# Search among crystals of two elements for a target bulk modulus

Which of 8 crystals of two elements has a bulk modulus of 130.7 GPa, within 4.0 GPa? Candidates are calculated one by one, using PET-OMat-S in UPET.

Earlier calculations give the following values of volume per atom for the candidates.

```
candidate  structure  volume per atom (Å³)
CoNi6           C2/m                  10.8
Ta3Ni4           R-3                  14.0
NiPd           P-3m1                  13.3
GeO2          rutile                   9.8
Fe3Ni5          Amm2                  10.5
TaC        rock salt                  11.2
MoSi2         I4/mmm                  13.6
Mn2Pd          P-3m1                  14.6
```

In crystals of two elements, earlier calculations show the bulk modulus tending to be lower when the volume per atom is larger. Candidates are chosen with this in mind. TaC was calculated first and gives 323.1 GPa. Being too high, this points towards a larger volume per atom. The candidate Mn2Pd, with a volume per atom of 14.6 Å³, gives 77.5 GPa. From the last two results, a linear estimate puts the target at a volume per atom of roughly 13.9 Å³. Among those left, Ta3Ni4 is nearest with 14.0 Å³. It yielded 209.6 GPa. Search closed after three runs. On the results to date and the rule used to guide the search, the required crystal should have a volume per atom between 14.0 Å³ and 14.6 Å³. None of the candidates not yet tried falls within that range. The nearest result was that of Mn2Pd, at 77.5 GPa.